### Selection of a crystal by formation energy from crystals of four elements

Which of 15 crystals of four elements has a formation energy of -0.659 eV/atom, within 0.100 eV/atom? The formation energy is calculated with HSE06 in the unnamed plane-wave code, one candidate at a time. Earlier calculations give the mean nearest-neighbour distance of each candidate:

| candidate | mean nearest-neighbour distance (Å) |
|---|---|
| BaSrCuO3 (Pmmm) | 2.1698 |
| Sr2TiPtO6 (I4/m) | 2.0770 |
| Zr3Ti3SiGe2 (P-62m) | 2.6698 |
| Mn2GaAgTe4 (I-42m) | 2.6926 |
| Al6SbAs4P (P3m1) | 2.4600 |
| Al2InFe3Co6 (Immm) | 2.4638 |
| HfTi2TaN4 (Pmm2) | 2.1481 |
| LaLuAl2O6 (P4/mmm) | 2.0086 |
| Al2W2S5O3 (Imm2) | 2.0262 |
| Sc2TaNbO8 (P2) | 1.9431 |
| LaZnPO (P4/nmm) | 2.4247 |
| Ga3CuP2Se2 (P-4m2) | 2.3880 |
| BeCd4Te4Se (R3m) | 2.6653 |
| HfMnIrGe (F-43m) | 2.6686 |
| Al3NiCuRh (Amm2) | 2.4403 |

Previous results on crystals of four elements indicate that the formation energy is mostly higher when the mean nearest-neighbour distance is larger. This trend directs the search.

The first candidate is Al6SbAs4P. Its formation energy comes out as -0.552 eV/atom.

The value is too high. The candidate LaZnPO has a smaller mean nearest-neighbour distance, 2.4247 Å, and its result is -2.011 eV/atom.

Too low. A crystal with a larger mean nearest-neighbour distance is chosen, Al3NiCuRh (2.4403 Å), and gives -0.598 eV/atom.

The crystal meets the criterion, so no further candidate is needed. Total: three runs.